ZrHfO4 (P-4m2): reaching a target band gap by varying the biaxial strain in the (001) plane

This entry searches for the biaxial strain in the (001) plane at which ZrHfO4 (P-4m2) has a band gap of 4.368 eV, within 0.030 eV. All runs use PBE in Quantum ESPRESSO 7.5. Runs are available only at -1.2, 0, +1.2 and +2.4 %.

First run: 0 %, giving 4.288 eV. That is too low. One run does not show which way to go. A second run is made at +1.2 %. It gives 4.051 eV. That step went the wrong way. The next run is at -1.2 % instead. It gives 4.382 eV. That is close enough to 4.368 eV. Search done after three runs. By interpolation between runs, the setting for exactly 4.368 eV is about -1.02 %.

The runs above are collected in the following table, oldest first.

<table>
<tr><th>strain (%)</th><th>band gap (eV)</th></tr>
<tr><td>0</td><td>4.288</td></tr>
<tr><td>1.2</td><td>4.051</td></tr>
<tr><td>-1.2</td><td>4.382</td></tr>
</table>